Which of the crystals of space group C2 has the wanted band gap

Goal: find among 11 crystals of space group C2 one with a band gap of 1.092 eV within 0.060 eV. Candidates are calculated one after another using PBEsol in the unnamed plane-wave code.

The formation energy of each candidate is known from earlier calculations. The table below lists them.

| candidate | formation energy (eV/atom) |
|---|---|
| Zn2Cd3Sn3O8 | −1.1382 |
| Ge7SnPb6 | 0.2492 |
| AlGa2In3Sb4P2 | −0.1303 |
| TaSi5Ge6 | 0.2912 |
| Zn5Se2S3 | −0.7607 |
| BeCu2GeTe2Se2 | −0.2242 |
| Si5Ge6Pb | 0.0913 |
| Sn3CO8 | −1.4343 |
| HfTiGa2As2 | −0.5922 |
| Sn2SeS3 | −0.3098 |
| Al2Ga2InSb4As | −0.1290 |

Earlier results for crystals of space group C2 show a trend. Those with a higher formation energy mostly have a smaller band gap. This guides the choice of the next candidate.

1. HfTiGa2As2 is calculated first. It gives 0.000 eV.
2. That is too low. Next comes a crystal with a lower formation energy: Sn3CO8, at −1.4343 eV/atom. It gives 1.105 eV.

This is the crystal that was looked for. The search ends here.